Tuning the density of CaLiGaAs2 (P3m1) by biaxial strain in the (0001) plane

For CaLiGaAs2 (P3m1), we seek the biaxial strain in the (0001) plane at which the density equals 4.304 g/cm³ within 0.010 g/cm³, using r2SCAN calculations in GPAW. For reference, the available settings are -3.6, -2.4, -1.2 and 0 %, and no others.

The first run, at 0 %, gives 4.147 g/cm³.

The current value is too low. From physics, stretching a crystal usually lowers its density, so the search steps to −2.4 %. This gives 4.301 g/cm³.

The value is now close enough to 4.304 g/cm³, and the search ends after two runs.